The goal is a transverse strain of 0.304 % for Ti3Al8Mo (Amm2), within 0.060 %. We change the strain along [100] under uniaxial stress and calculate the transverse strain with MACE-MPA-0, using MACE 0.3.16. You can run the calculation at -1.5, -0.75, +0.75 and +1.5 %, but at no other setting.

The search starts at −1.5 %, with a result of 0.584 %. So far the result is too high. We use a known fact here: a crystal that is stretched in one direction usually shrinks across it. This points to −0.75 %, which gives 0.290 %. This is within the tolerance, so the search ends.